### Screening crystals of the CsCl type by Fermi velocity

We calculate the Fermi velocity of 11 crystals of the CsCl type one by one with SCAN in GPAW 26.7.0 until one reaches 7.340 ×10⁵ m/s within 0.200 ×10⁵ m/s. We relax the crystal structures with PBE before these calculations. We already know the mean atomic mass of all candidates, as the following table shows.

| candidate | mean atomic mass (u) |
|---|---|
| FeCo | 57 |
| LuHg | 188 |
| AlCo | 43 |
| LuAg | 141 |
| FeNi | 57 |
| NiGe | 66 |
| LuMg | 100 |
| FePt | 125 |
| TiCo | 53 |
| LaHg | 170 |
| TiAl | 37 |

For crystals of the CsCl type, earlier results show that the Fermi velocity mostly rises with the mean atomic mass, with a higher mean atomic mass giving a higher Fermi velocity. This steers the search.

For TiCo, the first candidate, we get 4.508 ×10⁵ m/s. Too low. We therefore turn to LuAg, whose mean atomic mass is higher at 141 u, and obtain 6.957 ×10⁵ m/s. The linear estimate through the last two points is a mean atomic mass of 155 u. The nearest candidate still open is LaHg, with 170 u. The result is 3.455 ×10⁵ m/s. The result for LaHg moves away from the target, against the rule of thumb, so mean atomic mass does not decide everything. We continue the search. To bring the value up, we take LuHg, a crystal with a higher mean atomic mass of 188 u. The result is 7.413 ×10⁵ m/s. This crystal meets the criterion, and the search closes.